## The volume per atom of SnPbO3 (cubic perovskite) as a function of pressure

For SnPbO3 (cubic perovskite), which pressure brings the volume per atom to 12.9 Å³, give or take 0.1 Å³? We find out by running revTPSS in VASP. Keep in mind that the runs are limited to 0, 2, 4 and 8 GPa.

Starting at 2 GPa, we obtain 13.4 Å³. We are too high at the moment. Recall that pressure lowers the volume per atom. Following that, we try 4 GPa next, which gives 13.3 Å³.

Right direction, too small a step. Going on to 8 GPa gives 13.0 Å³. That is within the tolerance, so the search ends here after three runs.